For PdPt7Si7Ge (Pm) I wanted the strain along [001] under uniaxial stress at which the density reaches 12.013 g/cm³, within 0.004 g/cm³. I searched for it with PBEsol calculations in VASP 6.6.1. Runs can be done at -0.75, 0, +0.75 and +1.5 % and at no other setting.

I started at 0 %, which gave 12.038 g/cm³. The value so far is too high. Since stretching a crystal usually lowers its density, I moved to +1.5 %, which gave 11.984 g/cm³. A straight line through the last two runs reaches the target at about +0.69 %. The nearest setting available is +0.75 %, and it gave 12.011 g/cm³. Since this lies within the tolerance, no further runs were needed. The search took three runs in total.

Here is the complete list of runs, in the sequence in which I made them:

| strain (%) | density (g/cm³) |
|---|---|
| 0 | 12.038 |
| 1.5 | 11.984 |
| 0.75 | 12.011 |